Target density of LuIn2Bi2As (P-6m2) and the pressure that yields it

Calculations with PET-MAD-S 1.6 in UPET determine at which pressure the density of LuIn2Bi2As (P-6m2) comes to 7.20 g/cm³ within 0.02 g/cm³. The available settings are limited to 0, 0.5, 1 and 1.5 GPa.

At 0 GPa, the first calculation yields 6.89 g/cm³.

We know that pressure raises the density. As the present value is too low, the search continues with 0.5 GPa and obtains 7.01 g/cm³.

A straight line through the last two runs reaches the target at about 1.29 GPa. The nearest available setting is 1.5 GPa, which gives 7.20 g/cm³.

This value is within the tolerance, which ends the search.

The following table collects every run from this section, in the order of execution.

```
pressure (GPa),density (g/cm³)
0,6.89
0.5,7.01
1.5,7.20
```